Goal for NiPdGe2 (Pmn2_1): find the biaxial strain in the (001) plane at which its mean nearest-neighbour distance reaches 2.3980 Å, within 0.0005 Å. We calculate this with PBEsol in VASP. The available settings are limited to -3.6, -2.4, -1.2 and 0 %, and the answer must be sought among these.

We started at -1.2 % and got 2.4017 Å. With the value too high and knowing that stretching a crystal usually moves its atoms apart, we step over to -3.6 %. That run gives 2.3952 Å. A straight line through the last two runs hits the target at about -2.6 %. The nearest available setting is -2.4 %, which gives 2.3983 Å. That matches 2.3980 Å within the tolerance. Search finished.